### Finding the right share of Cu replaced by Ni for a chosen lattice parameter c in CoCu4 (C2/m)

At which share of Cu replaced by Ni does the lattice parameter c of CoCu4 (C2/m) reach 6.163 Å, give or take 0.002 Å? Calculations with PBEsol in the unnamed plane-wave code can answer that. Runs are possible at 0, 4.17, 8.33 and 12.5 %, and at no other settings.

At 4.17 %, the first calculation comes out at 6.150 Å. The value is below the target, and it is not yet clear which way the setting should change. At 8.33 % the result is 6.141 Å. The result moved away from the target, so we turn around and try 0 %, which gives 6.163 Å. This meets the target of 6.163 Å within the tolerance, so no further runs are needed. In all, the search took three runs.